### Finding the biaxial strain in its plane at which ZnSn3O4 (single layer) reaches a target band gap

We want the biaxial strain in its plane at which ZnSn3O4 (single layer) has a band gap of 2.806 eV. A tolerance of 0.009 eV is allowed. The runs use r2SCAN+rVV10 in VASP 6.6.1. These calculations start from structures relaxed with PBEsol. The available settings are 0, +1.5, +3 and +4.5 %. No other values can be run.

Starting at 0 % gives 2.904 eV. The first run used the setting at one end of the range, and its value came out too high. Only settings on one side remain, so +1.5 % is next. It gives 2.871 eV.

The last two runs define a straight line. It meets the target at roughly +4.5 %. At +4.5 %, the nearest setting, we get 2.714 eV. The linear estimate from the last two runs is about +2.7 %. We take +3 %, the closest available setting. The result is 2.802 eV. The tolerance is met, and no further run is needed.